# Finding the pressure that gives LiF (rock salt) a set change in volume per atom

At which pressure does LiF (rock salt) reach a change in volume per atom of -6.766 %, within 0.200 %? PBEsol calculations in VASP answer this. Runs are possible only at 1.5, 3, 4.5 and 6 GPa.

Start at 3 GPa, which gives -3.651 %.

This is too high. To find the direction, a second run at 6 GPa gives -6.708 %. The answer is 6 GPa, where the value is -6.708 %, found in two runs.